### Search among crystals of space group P-4m2 for a target minimum direct gap

Which of 9 crystals of space group P-4m2 has a minimum direct gap of 2.484 eV, within 0.200 eV? The minimum direct gap is calculated for one candidate at a time, with mBJ in VASP. The geometries were taken from an earlier relaxation with PBEsol. The mean atomic mass of each candidate is already known and is listed below.

```json
[
  {"candidate": "Li4Ti2SiGeO10", "mean atomic mass (u)": 21},
  {"candidate": "Zr3HfO8", "mean atomic mass (u)": 48},
  {"candidate": "CdZnS2", "mean atomic mass (u)": 60},
  {"candidate": "InAlN2", "mean atomic mass (u)": 42},
  {"candidate": "Zn2SeS", "mean atomic mass (u)": 60},
  {"candidate": "In2AsP", "mean atomic mass (u)": 84},
  {"candidate": "HgCdTe2", "mean atomic mass (u)": 142},
  {"candidate": "AlGaIn2Sb4", "mean atomic mass (u)": 102},
  {"candidate": "AlInP2", "mean atomic mass (u)": 51}
]
```

Earlier results for crystals of space group P-4m2 show that those with a higher mean atomic mass mostly have a smaller minimum direct gap. This was used to guide the choice of candidates.

For the first candidate, Zr3HfO8, a value of 5.165 eV is found.

Since the value is too high, a candidate with a higher mean atomic mass is chosen. AlGaIn2Sb4 (102 u) gives 0.786 eV.

A straight line through the last two results puts the target at a mean atomic mass of about 81 u. Of the remaining candidates, In2AsP comes closest with 84 u, and it gives 1.102 eV.

A crystal with a lower mean atomic mass is required, as the last value is too low. AlInP2, whose mean atomic mass is 51 u, yields 2.531 eV.

The target of 2.484 eV is matched within the tolerance by this crystal, and the search was closed after four runs.